Target: an effective electron mass of 0.390 mₑ, within 0.020 mₑ, among 9 crystals that contain lutetium. Each candidate is calculated with PBE in VASP 6.6.1, one after the other. Earlier calculations give the band gap of each candidate, listed below.

```
candidate	band gap (eV)
LaLuSO2 (P3m1)	2.607
LaLuAl2O6 (P4/mmm)	3.232
LuGaAg2O4 (P1)	1.158
LuAgF4 (R-3m)	2.288
LuGaO3 (R-3)	3.678
LuSc3O6 (R3)	4.321
KLuSn2O6 (Amm2)	0.990
LuAlGa2S6 (R3)	1.108
LaLuAl2O6 (Pmma)	4.252
```

The choice of candidate follows a trend from earlier results for crystals that contain lutetium: where the band gap is larger, the effective electron mass is mostly larger as well.

1. First calculated is LuAgF4. Its effective electron mass comes out as 0.576 mₑ.
2. Since the value is above the target, a crystal with a smaller band gap is chosen next. This is LuGaAg2O4, at 1.158 eV, and it gives 0.384 mₑ.

That is within the tolerance, which ends the search with this crystal.